At which strain along [11-20] under uniaxial stress does the transverse strain of MoS2 (P6_3/mmc) reach −0.14 %, within 0.03 %? Runs with GFN1-xTB in tblite answer this. Runs are restricted to -1.5, -0.75, +0.75 and +1.5 %, and the search is confined to these settings.

At +1.5 %, the first calculation gives −0.29 %. It is known that a crystal that is stretched in one direction usually shrinks across it. Because the current value is too low, the next run used +0.75 % and obtained −0.14 %. That result is within the tolerance, and the search stops after two runs.